For SiC (R3m), the strain along [1-100] under uniaxial stress is sought that gives a volume per atom of 10.147 Å³ to within 0.010 Å³. Each setting is evaluated with Tersoff in LAMMPS 22 Jul 2025. Because the runs were restricted to -3, -2, -1 and 0 %, intermediate settings are not considered here.

The search begins at 0 %, where the result is 10.355 Å³. Given that stretching a crystal usually gives it more volume, and that the present value is too high, the setting -1 % follows. Its result is 10.287 Å³.

The last two runs, joined by a straight line, point to roughly -3.1 %. Since -3 % is the nearest setting available, it is calculated next and gives 10.154 Å³. That value is acceptable, and the search is complete.

The runs described above are listed below in the order in which they were carried out.

```
strain (%)  volume per atom (Å³)
0                         10.355
-1                        10.287
-3                        10.154
```